Which of 8 crystals that contain oxygen has an effective electron mass of 0.54 mₑ, within 0.01 mₑ? The effective electron mass is calculated with r2SCAN+D4 in VASP 6.6.1, one candidate at a time. All structures were relaxed with HSE06 before these calculations. Previously calculated values of band gap are as follows.

```
candidate             band gap (eV)
GaInAg2O4 (P2/c)                0.8
InAgO2 (R-3m)                   0.7
In2O3 (R-3c)                    1.8
Sr4Cu4Se2SOF4 (I4mm)            1.1
SrZnO2 (R-3m)                   2.7
GaInAg2O4 (P2/m)                0.8
CaZnO2 (R-3m)                   2.7
GaAgO2 (R-3m)                   1.1
```

The choice of candidates follows a trend seen in earlier results for crystals that contain oxygen, where a larger band gap mostly goes with a larger effective electron mass.

Candidate 1 is GaInAg2O4 (P2/m), and the result is 0.32 mₑ. With the result too low, the search turns to a larger band gap. SrZnO2, with 2.7 eV, gives 0.54 mₑ. The result agrees with the target of 0.54 mₑ within the tolerance. The search ends with this crystal.